Setting the lattice parameter c of Mo2P3F3 (Cmmm) through the pressure

The task was to find, by calculation with r2SCAN in the unnamed plane-wave code, the pressure at which Mo2P3F3 (Cmmm) has a lattice parameter c of 3.97 Å within 0.01 Å. Keep in mind that we can run it at 0, 1.5, 3 and 6 GPa, and at no other setting.

At 0 GPa, the first calculation gave 4.01 Å. The value so far is too high. Since pressure usually shortens the lattice parameters, the next setting belongs on the side that corrects this, so I tried 1.5 GPa, which gives 3.99 Å.

A linear estimate from the last two runs gives about 3.0 GPa. The next run was therefore at 3 GPa, the nearest available setting, with a result of 3.97 Å. This result is close enough to 3.97 Å, so no further runs are needed. The search took three runs in total.

The table below lists every run from the steps above, in the order they were done.

<table>
<tr><th>pressure (GPa)</th><th>c (Å)</th></tr>
<tr><td>0</td><td>4.01</td></tr>
<tr><td>1.5</td><td>3.99</td></tr>
<tr><td>3</td><td>3.97</td></tr>
</table>